Here the task is to find, among 10 crystals of space group I-42d that contain selenium, a crystal with a minimum optical phonon frequency of 49.97 cm⁻¹, within 2.00 cm⁻¹. The minimum optical phonon frequency is calculated in UPET with PET-OMat-S, candidate by candidate. Previous calculations provide the volume per atom for all candidates.

| candidate | volume per atom (Å³) |
|---|---|
| NaGaSe2 | 27.66 |
| MgZnSe2 | 25.27 |
| ScCuSe2 | 24.65 |
| TlCuSe2 | 26.57 |
| GaCuSe2 | 22.62 |
| Hg2SeS | 28.85 |
| CuBSe2 | 17.22 |
| AlAgSe2 | 25.28 |
| InAgSe2 | 28.98 |
| AlCuSe2 | 22.16 |

Previous results for crystals of space group I-42d that contain selenium show volume per atom and minimum optical phonon frequency mostly moving in opposite directions, those with a larger volume per atom having a lower minimum optical phonon frequency. This guides the selection. First, AlCuSe2 is calculated. Its minimum optical phonon frequency comes out as 56.81 cm⁻¹. The value exceeds the target, so the search moves to a larger volume per atom, taking GaCuSe2 (22.62 Å³). Its result is 59.53 cm⁻¹. The result for GaCuSe2 moved away from the target, against the rule of thumb, so the volume per atom is not all that counts. The search goes on. Since the value is too high, MgZnSe2 is chosen next for its larger volume per atom of 25.27 Å³. It yields 73.29 cm⁻¹. Against the rule of thumb, MgZnSe2 moved the value away from the target. The volume per atom alone does not decide the result, and the search continues. To bring the value down, a crystal with a larger volume per atom is needed. InAgSe2, with 28.98 Å³, gives 28.91 cm⁻¹. By a linear estimate, a volume per atom of about 27.22 Å³ should meet the target. Among the remaining crystals, NaGaSe2 lies nearest with 27.66 Å³. Its result is 51.63 cm⁻¹. With this result the search is complete after five runs, and this crystal is the one sought.